### Finding the strain along [001] under uniaxial stress that gives SnS2 (Fd-3m) the wanted mean nearest-neighbour distance

Goal: the strain along [001] under uniaxial stress that brings the mean nearest-neighbour distance of SnS2 (Fd-3m) to 2.5847 Å, within 0.0020 Å. Each run is a calculation with CHGNet 0.3.0 in the chgnet package. The setup allows runs at -3.6, -2.4, -1.2 and 0 %, with no settings in between or beyond these.

Starting at -3.6 %, the calculation gives 2.5765 Å.

The value so far is too low. Since stretching a crystal usually moves its atoms apart, the next run moves to -2.4 %, which gives 2.5806 Å.

Linearly, the last two runs point to about -1.2 %. The run at -1.2 %, as close as the settings allow, gives 2.5884 Å.

Between -2.4 % and -1.2 % the result passes the target of 2.5847 Å, but neither of these two neighbouring settings lands within the tolerance. The nearest result is 2.5884 Å, from -1.2 %. A straight-line estimate puts the target at about -1.8 %.